The volume per atom of TiIr (CsCl type) is to be brought to 14.19 Å³, within 0.03 Å³, by adjusting the pressure. Each run is a PBEsol calculation in VASP 6.6.1. Only the settings 0, 4, 8 and 12 GPa may be used for the runs.

The initial run is made at 0 GPa and gives 14.66 Å³.

It is known that pressure lowers the volume per atom. With the current value too high, the appropriate next setting is therefore 8 GPa, giving 14.21 Å³. That result lies within the tolerance, and the search is complete.